Selection of crystals that contain scandium by Debye temperature

The task is to identify which of 13 crystals that contain scandium has a Debye temperature of 946.8 K, within 20.0 K. The Debye temperature is calculated for one candidate at a time with LDA in SIESTA.

Earlier calculations provide the volume per atom for each candidate. These values are given in the following table.

```
candidate      structure  volume per atom (Å³)
YSc2InN4           I-4m2                  12.1
Sc2InN3            P-3m1                  11.4
Sc3AlN             Pm-3m                  16.3
Sc2AlN3            P-3m1                  10.0
Sc3Hf              P-6m2                  21.8
YSc2GaN4          P4/mmm                  11.5
Sc2GaN3            P-3m1                  10.4
MgScS2I            I-4m2                  25.5
BaSrScTaO6         F-43m                  13.1
ScNiSb      half-Heusler                  17.9
ScRu           CsCl type                  15.5
ScTaPb2O6         P4/mmm                  13.0
ScInN2            P4/mmm                  11.7
```

Within crystals that contain scandium, earlier results show a lower Debye temperature for most of those with a larger volume per atom. This serves as a guide in choosing among the candidates.

Starting with MgScS2I, the calculation yields a Debye temperature of 204.0 K. The result lies below the target, so Sc2AlN3 is taken next because of its smaller volume per atom of 10.0 Å³. It gives 952.4 K. This crystal matches the target of 946.8 K within the tolerance. The search ends after two runs.